# Setting biaxial strain in the (001) plane for a target strain normal to the plane in Zr2SiGeS2 (P-4m2)

This entry seeks the biaxial strain in the (001) plane at which Zr2SiGeS2 (P-4m2) has a strain normal to the plane of −0.97 %. A deviation of 0.10 % is accepted. The runs use PET-OMat-S in UPET 0.3.1. Runs are available only at the following settings: -1.6, -0.8, +0.8 and +1.6 %.

Starting at −0.8 % gives a value of 0.53 %. It is known that a crystal that is stretched in a plane usually gets thinner across it. The value reached so far is too high. The next run therefore uses +0.8 %. Its result is −0.47 %. A straight line through the last two runs reaches the target at about +1.60 %. The nearest available setting is +1.6 %. It gives −0.91 %. The result matches the target of −0.97 % within the tolerance. The search stops after three runs.

The following table records each run described above, from first to last.

```
strain (%)  normal strain (%)
−0.8                     0.53
0.8                     −0.47
1.6                     −0.91
```